**Selecting among crystals that contain germanium by minimum direct gap**

The task is to find which of 11 crystals that contain germanium has a minimum direct gap of 4.0 eV, within 0.1 eV. The minimum direct gap is computed with r2SCAN+D3(BJ) in GPAW, one candidate at a time. The mean atomic mass is already known for every candidate and is listed below.

| candidate | mean atomic mass (u) |
|---|---|
| Ge2H2O3 (R-3) | 27.9 |
| CsGeI2Br (P4/mmm) | 107.8 |
| Ge3Sb2O9 (P6_3/m) | 43.2 |
| GeSbTe3 (R-3) | 115.4 |
| GeSnS4 (P3m1) | 53.3 |
| GeSn2Se6 (P-31m) | 87.1 |
| GeS2 (CdI2 type) | 45.6 |
| GeP (C2/m) | 51.8 |
| GeSnTeSe (P-6m2) | 99.5 |
| GeSnSe4 (P2/m) | 84.5 |
| GeAsSe (Pnna) | 75.5 |

Among crystals that contain germanium, a higher mean atomic mass has mostly gone with a smaller minimum direct gap in earlier results, and this guides which candidate to try next.

Run 1: GeSbTe3, giving 0.4 eV.

To bring the value up toward the target, we try a lower mean atomic mass. GeS2, at 45.6 u, gives 1.5 eV.

Since the value is too low, the next choice is Ge2H2O3, whose mean atomic mass of 27.9 u is lower. It yields 5.2 eV.

A straight line through the last two results suggests a mean atomic mass near 33.6 u. Ge3Sb2O9, at 43.2 u, is the nearest remaining candidate and yields 3.9 eV.

This crystal falls within the tolerance of the target, so the search ends with it.